Screening crystals of space group P6_3/mmc for a target minimum direct gap

To find which of 10 crystals of space group P6_3/mmc reaches a minimum direct gap of 1.88 eV within 0.10 eV, candidates are calculated in turn with PBEsol in the unnamed plane-wave code.

Previous calculations supply the shortest interatomic distance of all candidates, as shown in the table below.

```
candidate	shortest distance (Å)
PbS	2.86
BN	1.44
CuScO2	1.81
Al3BC	2.00
WS2	2.39
GaS	2.31
Be3N2	1.64
MoTe2	2.69
Li2O2	1.52
MoS2	2.38
```

Among crystals of space group P6_3/mmc, a larger shortest interatomic distance has mostly gone together with a smaller minimum direct gap in earlier results, and the search uses this as a guide.

The first candidate is Be3N2, and its minimum direct gap comes out as 4.66 eV. To bring the value down toward the target, we move to a larger shortest interatomic distance with MoTe2, whose shortest interatomic distance is 2.69 Å. Its result is 0.79 eV. A straight line through the last two results puts the target at a shortest interatomic distance of about 2.39 Å. Of the crystals left, WS2 comes nearest (2.39 Å), and it gives 1.92 eV. This crystal is therefore the one that was looked for, and the search ends here.